# Searching crystals of space group Pmn2_1 that contain carbon for a given formation energy

The aim is to find, among 12 crystals of space group Pmn2_1 that contain carbon, one with a formation energy of 0.5270 eV/atom (tolerance 0.0500 eV/atom). Each candidate is calculated in turn with PET-MAD-S 1.6 in UPET.

The volume per atom of each candidate is known from earlier calculations:

| candidate | volume per atom (Å³) |
|---|---|
| Si2GeC | 14.74 |
| Hf2SiC | 16.15 |
| TaWCN | 10.70 |
| RuWCN | 10.37 |
| HgSiB2C | 13.68 |
| Nb4CN3 | 10.86 |
| GeSn2C | 21.50 |
| SiCN2 | 8.91 |
| NbWCN | 10.75 |
| HfWCN | 11.25 |
| VWCN | 9.58 |
| GePb2C | 24.76 |

Among crystals of space group Pmn2_1 that contain carbon, a larger volume per atom has mostly gone with a higher formation energy in earlier results, so the search uses that.

I started with SiCN2. Result: -0.0957 eV/atom. Below target, so the next candidate has a larger volume per atom: HgSiB2C at 13.68 Å³. It gives 0.4077 eV/atom. Linear estimate from the last two points: volume per atom about 14.81 Å³. Nearest candidate left: Si2GeC at 14.74 Å³. Result: 0.1569 eV/atom. Si2GeC breaks the expected trend, which shows that volume per atom does not account for everything. Since the value is too low, a larger volume per atom is needed. Hf2SiC, with 16.15 Å³, gives -0.6097 eV/atom. Contrary to the rule of thumb, Hf2SiC lands further from the target, so more than volume per atom matters. Since the value is too low, a larger volume per atom is needed. GePb2C, with 24.76 Å³, gives 0.9116 eV/atom. From a straight-line estimate the target should lie at a volume per atom of about 22.58 Å³. Next is GeSn2C (21.50 Å³), giving 0.5257 eV/atom. That is close enough to 0.5270 eV/atom to be within the tolerance, so this crystal is the one sought.